## Ta2MoC3 (C2/m): finding the right strain along [001] under uniaxial stress for a target uniaxial stress

Take Ta2MoC3 (C2/m). Which strain along [001] under uniaxial stress gives it a uniaxial stress of 3.533 GPa, to within 0.700 GPa? We'll find out by running r2SCAN in VASP 6.6.1. The choices are -1.5, -0.75, +0.75 and +1.5 %. Those are the only settings we can run.

Let's begin at -1.5 %. We get -7.386 GPa. Right now we are too low. Here is the physics: more stretching needs more tensile stress. That points to +0.75 %. The result is 3.497 GPa. That is close enough to 3.533 GPa. The search is done after two runs.